Selection by minimum direct gap among films with (11-20) faces

Which of 10 films with (11-20) faces has a minimum direct gap of 1.794 eV, within 0.080 eV? To answer this, the minimum direct gap is computed for each candidate in turn, with LDA in VASP.

For each candidate, the mean nearest-neighbour distance has been determined in earlier calculations:

| candidate | crystal structure | film | mean nearest-neighbour distance (Å) |
|---|---|---|---|
| Ga2SbP(11-20) | – | 8 Å, Sb at the surface | 2.3980 |
| YAlO3(11-20) | P3m1 | 5.0 Å | 1.8305 |
| ScZnAlO4(11-20) | R3m | 4.8 Å | 1.8540 |
| Zn5TeSe4(11-20) | R3m | 8.0 Å | 2.3917 |
| AlGa2Sb3(11-20) | P3m1 | 8.6 Å | 2.6223 |
| MgZn2CdO4(11-20) | P3m1 | 4.9 Å | 1.9114 |
| AlGaPN(11-20) | P3m1 | 6.9 Å | 1.9994 |
| Zr2HfS6(11-20) | P-3m1 | 9.3 Å | 2.4683 |
| Ga4SbAsP2(11-20) | – | 8 Å, As at the surface | 2.3872 |
| Ga3As2N(11-20) | P3m1 | 3.7 Å | 2.1103 |

Among films with (11-20) faces, earlier calculations indicate that those with a larger mean nearest-neighbour distance generally have a smaller minimum direct gap, and the selection was made on this basis. Starting with Ga3As2N(11-20), the calculated value is 2.128 eV. The value exceeds the target. The next candidate therefore has a larger mean nearest-neighbour distance: Zn5TeSe4(11-20), at 2.3917 Å, which gives 1.763 eV. The target is met by Zn5TeSe4(11-20), at 1.763 eV, after two runs.